### Adjusting strain along [010] under uniaxial stress to reach a set density for CoB (Pnma)

Calculations with PET-OMat-S in UPET are used to find the strain along [010] under uniaxial stress at which the density of CoB (Pnma) equals 7.522 g/cm³ to within 0.007 g/cm³. Runs can only be made at the following settings: -2.4, -1.2, 0, +1.2 and +2.4 %.

The initial calculation is made at 0 % and returns 7.454 g/cm³. The result so far is too low, and stretching a crystal usually lowers its density. On that basis the search continues with −2.4 %, which returns 7.520 g/cm³. This is within tolerance of the target, and the search ends.